Using PBEsol in VASP 6.6.1, we calculate the maximum gap near the Fermi level of 14 gallium-doped crystals, one at a time, until we find one at 2.4 eV within 0.1 eV. The table below gives the distance to the site's neighbours for each candidate, taken from earlier calculations.

```
candidate   crystal structure                                                              defect  mean distance to neighbours (Å)
LiTaGeO5                 C2/c                                          Ga-doped, cell of 32 atoms                             1.83
MgCdHgS3                 P3m1                                          Ga-doped, cell of 24 atoms                             2.32
GeAsSe                      –                                   Ga-doped, sheet, cell of 24 atoms                             2.45
ZnCdTe2                   R3m  Ga-doped, −3% biaxial strain in the (0001) plane, cell of 28 atoms                             2.71
Mg2HfSiAs4                I-4                                          Ga-doped, cell of 32 atoms                             2.45
LiCd5O3F5                 R3m                                          Ga-doped, cell of 28 atoms                             1.89
Si2GeN4                    Cc                                          Ga-doped, cell of 28 atoms                             1.89
SrTiO3                   P4mm                                          Ga-doped, cell of 30 atoms                             1.97
HfGeO4                 I4_1/a                                          Ga-doped, cell of 24 atoms                             1.86
Al2SbAs                  C222                                          Ga-doped, cell of 24 atoms                             2.56
HfTiSi2C4                P3m1                                          Ga-doped, cell of 32 atoms                             2.06
ZnCu2GeS4               I-42m                                          Ga-doped, cell of 40 atoms                             2.28
HfZn2SnO6                  R3                                          Ga-doped, cell of 40 atoms                             1.94
Al4SbP3                    Cm                                          Ga-doped, cell of 32 atoms                             2.43
```

Among gallium-doped crystals, a larger distance to the site's neighbours usually goes with a smaller maximum gap near the Fermi level, according to earlier results. This helps us decide which candidate to try next. The first candidate is Ga-doped SrTiO3, and its maximum gap near the Fermi level comes out at 2.2 eV. Too low. The next candidate should have a smaller distance to the site's neighbours, so we pick Ga-doped HfZn2SnO6, with 1.94 Å, and get 2.4 eV. With that, this crystal meets the target of 2.4 eV, and no further candidates need checking.